Which of these 11 crystals of the CdI2 type reaches a density of 7.7 g/cm³ within 0.4 g/cm³? Running them in turn with CHGNet 0.3.0 in the chgnet package.

Mean atomic mass for all candidates, known beforehand:

<table>
<tr><th>candidate</th><th>mean atomic mass (u)</th></tr>
<tr><td>PtRu2</td><td>132.41</td></tr>
<tr><td>Ti2O</td><td>37.24</td></tr>
<tr><td>Cu2Ir</td><td>106.44</td></tr>
<tr><td>BaSi2</td><td>64.50</td></tr>
<tr><td>IrRu2</td><td>131.45</td></tr>
<tr><td>Nb2C</td><td>65.94</td></tr>
<tr><td>Pt2Rh</td><td>164.36</td></tr>
<tr><td>Al2Cu</td><td>39.17</td></tr>
<tr><td>Al2Co</td><td>37.63</td></tr>
<tr><td>RhRu2</td><td>101.68</td></tr>
<tr><td>PdTe2</td><td>120.54</td></tr>
</table>

Among crystals of the CdI2 type, earlier results link a higher mean atomic mass to a higher density in most cases. The choice follows this.

Run 1 is RhRu2. Its density comes out at 12.0 g/cm³. The value is too high. With a lower mean atomic mass of 64.50 u, BaSi2 is next and gives 4.1 g/cm³. Under target, so higher mean atomic mass next. Candidate Nb2C, mean atomic mass 65.94 u. Result: 7.6 g/cm³. This is the one. We stop here.